## Biaxial strain in the (10-10) plane required for a target in-plane stress in Mo2C (CdI2 type)

Search over biaxial strain in the (10-10) plane for Mo2C (CdI2 type). Goal: in-plane stress 4.486 GPa ± 0.900 GPa. Each run uses r2SCAN in the unnamed plane-wave code. Runs are available only at -1.5, -0.75, +0.75 and +1.5 %.

At +1.5 % the result is 8.092 GPa. More stretching needs more tensile stress. With the value too high, the next run uses −0.75 % and gives −4.342 GPa. The last two runs, joined by a straight line, put the target near +0.85 %. The run at +0.75 %, the closest setting available, gives 4.194 GPa. The target is 4.486 GPa, and this result is within tolerance. The search ends after three runs.

Runs, in order of execution:

```
strain (%)  in-plane stress (GPa)
1.5                         8.092
−0.75                      −4.342
0.75                        4.194
```